Screening crystals of space group C2/m by their mean nearest-neighbour distance

In this example we search among 12 crystals of space group C2/m. The goal is a mean nearest-neighbour distance of 2.23 Å, within 0.04 Å. We run PBEsol calculations in Quantum ESPRESSO, one candidate after another.

The table below lists the mean atomic mass of every candidate. These values are already known.

```
candidate	mean atomic mass (u)
TaWSi2Ge2	94
NbAs2	81
Pb4TeSe3	149
LiCuO2	26
YSc5N6	33
Mg2Ge3	53
Zr5Hf2N7	65
Cd2As2O7	44
ZrSi4GeN8	28
Al3Ni	35
RhRu2	102
ZrTi3N4	36
```

Earlier results for crystals of space group C2/m show a trend. Those with a higher mean atomic mass mostly have a larger mean nearest-neighbour distance. We use this to guide our choice.

First we calculate Cd2As2O7. The result is 1.81 Å. The value lies below the target. The next candidate should have a higher mean atomic mass. TaWSi2Ge2 has 94 u, and it gives 2.68 Å. By a straight line through the last two points, the target lies near 68 u in mean atomic mass. Zr5Hf2N7 (65 u) is nearest and gives 2.25 Å. Zr5Hf2N7 meets the target. Its value is 2.25 Å. The search took three runs.